The task is to identify, from 13 crystals that contain germanium, a crystal whose band gap equals 3.4 eV within 0.1 eV. I proceed candidate by candidate, calculating the band gap with PBE+rVV10L in VASP 6.6.1. The geometries come from an earlier relaxation with PBEsol.

To guide the search, I use the mean atomic mass, which is known for all candidates and given below.

| candidate | structure | mean atomic mass (u) |
|---|---|---|
| GeO2 | P3_221 | 34.9 |
| Si3Ge | Cm | 39.2 |
| WMoSi3Ge | Amm2 | 72.8 |
| Ru2SiGe | P2_1 | 75.7 |
| SiGe3 | Cm | 61.5 |
| Hf2TaNbGe4 | Pmmm | 115.2 |
| GeTe | rock salt | 100.1 |
| WGe2 | I4/mmm | 109.7 |
| Ge2CO6 | C2 | 28.1 |
| SiGeN2O | Cc | 28.9 |
| TaFeGe | P-62m | 103.1 |
| SiGe | R3m | 50.4 |
| Mn3Ge | Cu3Au type | 59.4 |

For crystals that contain germanium, previous results indicate that the band gap is mostly smaller when the mean atomic mass is higher. This tells me which candidate to take next. A first calculation, for WGe2, gives 0.0 eV. Too low. The next choice is therefore GeO2, with a lower mean atomic mass of 34.9 u. Its result is 3.4 eV. This is the crystal I was looking for, so the search ends here, after two runs.